# Choosing the pressure at which CsRbPtCl6 (F-43m) attains a required maximum zone-centre phonon frequency without LO shift

This section looks for the pressure at which the maximum zone-centre phonon frequency without LO shift of CsRbPtCl6 (F-43m) comes to 373.2 cm⁻¹ (to within 2.0 cm⁻¹). The calculations use PET-MAD-S 1.6 in UPET. Only the settings 0, 2, 4 and 8 GPa are available for calculation.

At 0 GPa, the starting point, the result is 333.4 cm⁻¹. With the first run already at an end of the range and its value too low, there was just one direction left to go. Moving that way to 2 GPa gave 342.7 cm⁻¹. Drawing a straight line through the last two results, we expect the target at about 8.6 GPa. The nearest setting we can use is 8 GPa. It gives 372.6 cm⁻¹. Since this is close enough to 373.2 cm⁻¹, the search ends at this point.

The table below lists every run described above, in the order in which it was carried out.

| pressure (GPa) | max. phonon at Γ, no LO shift (cm⁻¹) |
|---|---|
| 0 | 333.4 |
| 2 | 342.7 |
| 8 | 372.6 |